# Finding the pressure that gives Ta2ZnO6 (C2/m) a desired density

At which pressure does the density of Ta2ZnO6 (C2/m) come to 8.8 g/cm³, within 0.1 g/cm³? We settle this by calculations with PBEsol in SIESTA. Calculations are available only at the following settings: 0, 5, 10, 15 and 20 GPa.

The search opens with a run at 0 GPa, which gives 8.0 g/cm³. The value so far is too low. Since pressure raises the density, the next setting to try is 10 GPa, which gives 8.6 g/cm³. The last two runs, joined by a straight line, suggest about 13.3 GPa. We therefore try 15 GPa, the nearest available setting, which gives 8.8 g/cm³. This is within the tolerance, so the search ends here after three runs.